The question addressed by these SevenNet-l3i5 calculations in SevenNet is at which biaxial strain in the (010) plane the in-plane stress of Cd7Te2Se2S3 (Imm2) equals 0.517 GPa, within a tolerance of 0.070 GPa. Only the settings -1, -0.5, +0.5 and +1 % were available for the runs.

At +1 %, the first calculation gives a value of 0.674 GPa.
At this point the result is too high. It is known that more stretching needs more tensile stress. This points the search toward +0.5 %, where the value is 0.337 GPa.
Both neighbouring settings, +0.5 % and +1 %, miss the tolerance, although the target of 0.517 GPa lies between their results. The search therefore reports +1 % as the closest, with 0.674 GPa. Interpolating linearly between the two results gives an estimate of about +0.77 %.